For ZnSnO2 (Imma), the pressure that gives a lattice parameter b of 5.4820 Å, within 0.0030 Å, is sought with r2SCAN calculations in VASP. The search is limited to runs at 0, 2, 4 and 6 GPa.

Run one: 0 GPa, with 5.5343 Å. So far the result is too high, and pressure usually shortens the lattice parameters. The search therefore moves to 4 GPa: 5.4993 Å. The last two runs, joined by a straight line, point to about 6.0 GPa. 6 GPa is the closest available and gives 5.4819 Å. That is close enough to 5.4820 Å, within tolerance, so no further run is made.